Which of 11 films that contain phosphorus has an ionisation energy of 6.008 eV, within 0.100 eV? We calculate the ionisation energy one candidate at a time with r2SCAN+D3(BJ)-ATM in the unnamed plane-wave code.

The table below lists the mean nearest-neighbour distance for each candidate, taken from earlier calculations.

| candidate | crystal structure | film | mean nearest-neighbour distance (Å) |
|---|---|---|---|
| BP(11-20) | R-3m | 8.1 Å | 1.81 |
| AlGaInP3(11-20) | P3m1 | 7.9 Å | 2.36 |
| ZnAlPS(11-20) | R3m | 9.6 Å | 2.29 |
| BaNaP(10-10) | P-62m | 20.4 Å | 3.06 |
| La5As4P(010) | Immm | 12.2 Å | 3.02 |
| Al6As5P(10-10) | P31m | 6.0 Å | 2.41 |
| RuPSe(010) | P2_1/c | 5.9 Å | 2.31 |
| SrCaZn4P4(010) | C2/m | 4.0 Å | 2.45 |
| InP(11-20) | wurtzite | 8.4 Å | 2.51 |
| Sr2ZnAsP(110) | Cmc2_1 | 4.1 Å | 2.57 |
| In4AsP3(11-20) | P3m1 | 10.5 Å | 2.54 |

For films that contain phosphorus, earlier calculations suggest that the mean nearest-neighbour distance and the ionisation energy tend to move in opposite directions: a larger mean nearest-neighbour distance mostly means a lower ionisation energy. That guides which candidate to try. The first candidate is AlGaInP3(11-20), and its ionisation energy comes out as 5.680 eV. That is too low, so a crystal with a smaller mean nearest-neighbour distance is next: ZnAlPS(11-20), whose mean nearest-neighbour distance is 2.29 Å. It gives 6.069 eV. With that, the crystal we were after is found, after two runs.